Screening crystals of the CsCl type by mean nearest-neighbour distance

Which of the 11 crystals of the CsCl type has a mean nearest-neighbour distance of 3.119 Å, within 0.020 Å, is found by calculating candidates in turn with MACE-MPA-0 in MACE 0.3.16. The table below gives the known mean atomic mass of each candidate.

| candidate | mean atomic mass (u) |
|---|---|
| YAu | 142.9 |
| MgMo | 60.1 |
| ScRu | 73.0 |
| CoMo | 77.4 |
| YCd | 100.7 |
| TiFe | 51.9 |
| NbCo | 75.9 |
| MnCo | 56.9 |
| TiAg | 77.9 |
| TiW | 115.9 |
| TiGa | 58.8 |

Among crystals of the CsCl type, a higher mean atomic mass has mostly gone with a larger mean nearest-neighbour distance in earlier results. The search uses this as a guide. For CoMo, the first candidate, the calculated mean nearest-neighbour distance is 2.582 Å. The value is below the target. The next candidate, YAu, has a higher mean atomic mass of 142.9 u and yields 3.125 Å. The result is within the tolerance, so this is the crystal that was looked for.